Matching a target net spin moment per atom within crystals that contain ruthenium

Which of 9 crystals that contain ruthenium has a net spin moment per atom of 0.48 μB, within 0.04 μB? We calculate the net spin moment per atom one candidate at a time with r2SCAN in the unnamed code. A relaxation with PBE provides the crystal structures for these calculations.

Earlier calculations give the density of states near the Fermi level for each candidate, as the table lists.

```json
[
  {"candidate": "CoNi2Ru (C2/m)", "DOS within 0.2 eV of the Fermi level (states/eV per atom)": 1.100},
  {"candidate": "SrRuO3 (Imma)", "DOS within 0.2 eV of the Fermi level (states/eV per atom)": 0.258},
  {"candidate": "MnRu3 (Cmmm)", "DOS within 0.2 eV of the Fermi level (states/eV per atom)": 0.946},
  {"candidate": "Ni3Ru3P4 (Pmm2)", "DOS within 0.2 eV of the Fermi level (states/eV per atom)": 0.374},
  {"candidate": "Ag2Ir3Ru5 (Cmmm)", "DOS within 0.2 eV of the Fermi level (states/eV per atom)": 0.990},
  {"candidate": "HfRuPb2O6 (P4/mmm)", "DOS within 0.2 eV of the Fermi level (states/eV per atom)": 0.233},
  {"candidate": "Co2NiRu3 (P4/mmm)", "DOS within 0.2 eV of the Fermi level (states/eV per atom)": 1.093},
  {"candidate": "Zr3RuW2Si3 (Amm2)", "DOS within 0.2 eV of the Fermi level (states/eV per atom)": 0.497},
  {"candidate": "La2AlRuO6 (I4/m)", "DOS within 0.2 eV of the Fermi level (states/eV per atom)": 0.369}
]
```

For crystals that contain ruthenium, earlier results show that the net spin moment per atom mostly rises with the density of states near the Fermi level, with a higher density of states near the Fermi level giving a larger net spin moment per atom. This steers the search.

The first candidate is CoNi2Ru, and its net spin moment per atom comes out at 1.05 μB. To bring the value down, we take Zr3RuW2Si3, a crystal with a lower density of states near the Fermi level of 0.497 states/eV per atom. The result is 0.02 μB. The result is too low, so we move to a crystal with a higher density of states near the Fermi level: Ag2Ir3Ru5, with 0.990 states/eV per atom. It gives 0.49 μB. This crystal meets the criterion, and the search closes.